## Screening of lead-doped crystals by substitution energy

The question is which of 14 lead-doped crystals has a substitution energy of 1.16 eV, within 0.20 eV. Candidates were calculated one after another with SevenNet-l3i5 using SevenNet.

The distance to the site's neighbours of each candidate, as known from earlier calculations, is listed in the following table.

```
candidate  crystal structure                                                                defect  mean distance to neighbours (Å)
Si2GeSn                 P3m1                                            Pb-doped, cell of 36 atoms                             2.68
GaInP2                Pmn2_1  Pb-doped, −2.25% biaxial strain in the (001) plane, cell of 32 atoms                             2.64
Al5Cu                  P-3m1                                            Pb-doped, cell of 24 atoms                             2.91
SrCu2Sb2                Cmme                                            Pb-doped, cell of 30 atoms                             2.86
Sr2HfSnO6               C2/m                                            Pb-doped, cell of 40 atoms                             2.16
ScN                rock salt                                            Pb-doped, cell of 32 atoms                             2.35
InAgSe2                I-42d                                            Pb-doped, cell of 32 atoms                             2.96
HfTiN                   Cmmm                                            Pb-doped, cell of 24 atoms                             2.55
CoSn2                 I4/mcm                                            Pb-doped, cell of 24 atoms                             3.24
ZrHfN2                 P-6m2                                            Pb-doped, cell of 36 atoms                             2.51
AlInSbAs                P3m1                                            Pb-doped, cell of 36 atoms                             2.86
Nb3Sn                  Pm-3n                                            Pb-doped, cell of 32 atoms                             3.01
LiAlS2                  P3m1                                            Pb-doped, cell of 36 atoms                             2.90
InN                rock salt                                            Pb-doped, cell of 32 atoms                             2.46
```

Among lead-doped crystals, a larger distance to the site's neighbours has been found in earlier results to go mostly with a lower substitution energy, and the choice of candidates was guided accordingly.

First, Pb-doped Sr2HfSnO6 was calculated, yielding a substitution energy of 2.81 eV. This result is too high, so a candidate with a larger distance to the site's neighbours was taken next: Pb-doped ScN, with a distance to the site's neighbours of 2.35 Å. It gave 6.71 eV. For Pb-doped ScN, the value departed from the target, showing that the distance to the site's neighbours is not all that matters. The search went on. As the value exceeded the target, Pb-doped Nb3Sn, whose distance to the site's neighbours is larger at 3.01 Å, was calculated next and gave 1.11 eV. With this, the sought crystal was found after three runs in total.